Problem: for Hf2VN3 (P-3m1), which biaxial strain in the (11-20) plane brings the volume per atom to 10.930 Å³ within 0.030 Å³? Each trial is a MACE-MPA-0 calculation in MACE. We may compute the crystal at -2.4, -1.2, 0, +1.2 and +2.4 % and at no other setting.

We begin at +2.4 % and obtain 11.024 Å³.

So far the result is too high, and stretching a crystal usually gives it more volume. This points to +1.2 %, which gives 10.871 Å³.

Between +1.2 % and +2.4 % the result passes 10.930 Å³, but no available setting lies within the tolerance. Best: +1.2 %, giving 10.871 Å³. A straight line through the two results gives about +1.7 % for 10.930 Å³.